Share of Ta replaced by Mo needed to reach a target lattice parameter a for TaB2 (P6/mmm)

For TaB2 (P6/mmm), runs with PET-OMAD-S in UPET search for the share of Ta replaced by Mo that brings the lattice parameter a to 3.04 Å, within 0.01 Å. Sampling is restricted to 0, 33.3, 66.7 and 100 %, with nothing in between.

A first calculation at 0 % returns 3.09 Å. With the first run at a limit of the range and its value too high, the remaining choices all lie on one side. The run at 33.3 % yields 3.07 Å.

Right direction, but short of the target. Going on to 66.7 % gives 3.04 Å. The target of 3.04 Å is met within the tolerance, and the search is complete after three runs.